## Finding the biaxial strain in the (001) plane that gives LiPd (CsCl type) the required volume per atom

We want the biaxial strain in the (001) plane at which LiPd (CsCl type) has a volume per atom of 12.780 Å³, to within 0.020 Å³. The runs below use PET-OMAD-S in UPET. Keep in mind that the calculations are available at -1, 0, +1 and +2 % and at no other settings.

A first calculation at 0 % returns 12.688 Å³. At this point the result is too low. It is known that stretching a crystal usually gives it more volume. Following that, the next run uses +2 %, and the value there is 12.908 Å³.

A straight line through the last two runs reaches the target at about +0.8 %. The nearest available setting is +1 %, which gives 12.790 Å³. This falls inside the tolerance, so no further runs are needed. In total the search took three runs.